## Share of Ga replaced by In as a handle on the volume per atom of Ga4SbAs2P (Pm)

The task is to find the share of Ga replaced by In that brings the volume per atom of Ga4SbAs2P (Pm) to 26.02 Å³, within 0.30 Å³, using MACE-MPA-0 in MACE. Before guessing, remember that the setting can only be 0, 25, 50, 75 and 100 %, because those are the runs we are able to do.

At 0 %, the first calculation comes out at 24.36 Å³. Because the first run used an extreme setting and undershot, every remaining candidate lies on the same side. Next up is 50 %, and it comes out at 27.39 Å³. Drawing a straight line through these two points, the target falls at roughly 27 %. We go to 25 %, the closest setting we can use, and get 25.99 Å³. So we are within the tolerance of the target and can stop here.